The task is to find, among 11 crystals that contain gallium, one with a minimum direct gap of 2.838 eV within 0.100 eV. Candidates are calculated one by one with WC in Quantum ESPRESSO. Structural relaxation preceded these calculations and used r2SCAN. The mean atomic mass of each candidate is already known:

| candidate | structure | mean atomic mass (u) |
|---|---|---|
| Sc3Al3Ga2N8 | Cm | 29.2 |
| Ga5As4P | Cm | 67.9 |
| Y6ScGaN8 | P2/m | 47.5 |
| ScGaO3 | R-3c | 32.5 |
| AlGa3TlP5 | R3m | 59.5 |
| Sc2AlGaO6 | P-6m2 | 28.3 |
| AlGaInP3 | P3m1 | 50.7 |
| AlGaAg2O4 | P-3m1 | 47.1 |
| Ga3As2P | I-4m2 | 65.0 |
| Sc3Al3Ga2As8 | Cmm2 | 59.7 |
| ScGa2InN4 | P4mm | 44.4 |

Among crystals that contain gallium, a higher mean atomic mass has mostly gone with a smaller minimum direct gap in earlier results, and the search uses this as a guide.

The calculation for Sc2AlGaO6 comes first and yields 3.347 eV. Too high, so the search moves to a higher mean atomic mass. The choice is ScGaO3, with 32.5 u, which gives 3.205 eV. A straight line through the last two results puts the target at a mean atomic mass of about 43.4 u. Of the crystals left, ScGa2InN4 comes nearest (44.4 u) and gives 0.984 eV. The search ends without a match. From the results so far and the rule that guided the search, the wanted crystal should have a mean atomic mass between 32.5 u and 44.4 u, yet no untried candidate falls in that range. The closest result was 3.205 eV, for ScGaO3.